Sought: a crystal among 9 films with (001) faces with an electron affinity of 1.56 eV, to within 0.10 eV. Calculations use LDA in PySCF, one candidate after another. The structures used here had earlier been relaxed with PBEsol. From earlier calculations, the band gap of every candidate is already known.

| candidate | crystal structure | film | band gap (eV) |
|---|---|---|---|
| EuPb2S3(001) | – | 9 Å, Pb at the surface | 0.31 |
| RuP4(001) | P-1 | 18.6 Å | 0.37 |
| SnSe(001) | rock salt | 8.9 Å | 0.17 |
| LiCl(001) | rock salt | 12.8 Å | 5.88 |
| KCl(001) | – | 12 Å, K at the surface | 4.86 |
| PbTe(001) | rock salt | 9.7 Å | 0.76 |
| KTlCl2(001) | – | 12 Å, Tl at the surface | 2.91 |
| PbSe(001) | rock salt | 9.2 Å | 0.66 |
| CsCl(001) | rock salt | 10.4 Å | 4.46 |

Within films with (001) faces, band gap and electron affinity mostly move in opposite directions in earlier results, with a larger band gap giving a smaller electron affinity. This guides which candidate comes next. RuP4(001) comes first. Its electron affinity is 4.95 eV. That lies above the target. Choosing a larger band gap leads to LiCl(001), at 5.88 eV, which gives 1.58 eV. This crystal meets the target within the tolerance, which ends the search.